Crystals that contain tin: search for a crystal with the required band gap

Which of 15 crystals that contain tin has a band gap of 5.61 eV, within 0.10 eV? Candidates were calculated one at a time using PBEsol in the unnamed code.

For all candidates, the mean atomic mass was available beforehand, as listed below.

```json
[
  {"candidate": "Ge2Sn", "structure": "antifluorite", "mean atomic mass (u)": 88},
  {"candidate": "MgSnO3", "structure": "R-3", "mean atomic mass (u)": 38},
  {"candidate": "SnO2", "structure": "rutile", "mean atomic mass (u)": 50},
  {"candidate": "SnBr2", "structure": "P-3m1", "mean atomic mass (u)": 93},
  {"candidate": "SnPt3", "structure": "Cu3Au type", "mean atomic mass (u)": 176},
  {"candidate": "Mg2Sn", "structure": "Fm-3m", "mean atomic mass (u)": 56},
  {"candidate": "Cu3Sn", "structure": "Pmmn", "mean atomic mass (u)": 77},
  {"candidate": "Cu2ZnSnS4", "structure": "I-4", "mean atomic mass (u)": 55},
  {"candidate": "SnSb2Te4", "structure": "R-3m", "mean atomic mass (u)": 125},
  {"candidate": "SnS", "structure": "P-1", "mean atomic mass (u)": 75},
  {"candidate": "MnSnF6", "structure": "R-3", "mean atomic mass (u)": 36},
  {"candidate": "Ge2Sn", "structure": "Fddd", "mean atomic mass (u)": 88},
  {"candidate": "CaSnF6", "structure": "Fm-3m", "mean atomic mass (u)": 34},
  {"candidate": "NiSn3", "structure": "Cu3Au type", "mean atomic mass (u)": 104},
  {"candidate": "SnCl", "structure": "P6_3mc", "mean atomic mass (u)": 77}
]
```

Previous results for crystals that contain tin had shown that a higher mean atomic mass was mostly accompanied by a smaller band gap, and the next pick was based on this.

The initial candidate, Ge2Sn (antifluorite), yielded a band gap of 0.00 eV.

With the result too low, the search moved to a lower mean atomic mass: CaSnF6 (34 u), which gave 5.65 eV.

The result met the target of 5.61 eV within the tolerance, so this was the crystal being sought.